Using SevenNet-0 in SevenNet 0.13.0, runs on K2InAuI6 (P4/mmm) are made at several values of pressure until the density comes to 4.884 g/cm³, within 0.050 g/cm³. Only the settings 0, 2, 4 and 6 GPa were available for the calculations.

A first calculation was made at 4 GPa. It gave 5.220 g/cm³. The present result is too high, and because pressure raises the density, the appropriate side of the range is clear. The next run, at 0 GPa, returned 4.547 g/cm³.

A straight line through the last two runs reaches the target at about 2.0 GPa. The nearest available setting, 2 GPa, gave 4.914 g/cm³. The result agrees with the target of 4.884 g/cm³ within the tolerance, so no further runs are needed. The search took three runs.